Searching crystals of space group R3m for a wanted longitudinal speed of sound

Target: a longitudinal speed of sound of 3.920 km/s, within 0.100 km/s, among 11 crystals of space group R3m. Each candidate is calculated separately with PBEsol in VASP.

Earlier calculations give the volume per atom of every candidate, listed below.

| candidate | volume per atom (Å³) |
|---|---|
| BaSrIN | 28.50 |
| GeSe | 21.87 |
| Al5As2P3 | 21.41 |
| ZnBeTeS | 20.90 |
| RbClO3 | 17.27 |
| Y2AlInN4 | 12.38 |
| NbCu3SeS3 | 20.40 |
| Ge2SnN4 | 11.07 |
| Zn2SeS | 20.79 |
| Sn2Pb3Se3S2 | 26.42 |
| Al3Ga2As3P2 | 21.80 |

The choice leans on earlier results for crystals of space group R3m, where a larger volume per atom has mostly meant a lower longitudinal speed of sound.

Candidate 1 is ZnBeTeS, with a longitudinal speed of sound of 4.761 km/s.

Too high. Going to a larger volume per atom, I picked GeSe (21.87 Å³), which gives 4.061 km/s.

That's too high, so next is a crystal with a larger volume per atom: Sn2Pb3Se3S2, at 26.42 Å³. It gives 3.668 km/s.

Nothing found after three runs. The goal was 3.920 km/s, and the results point to a volume per atom somewhere between 21.87 Å³ and 26.42 Å³. No candidate left to try sits in that range. The nearest value came from GeSe, with 4.061 km/s.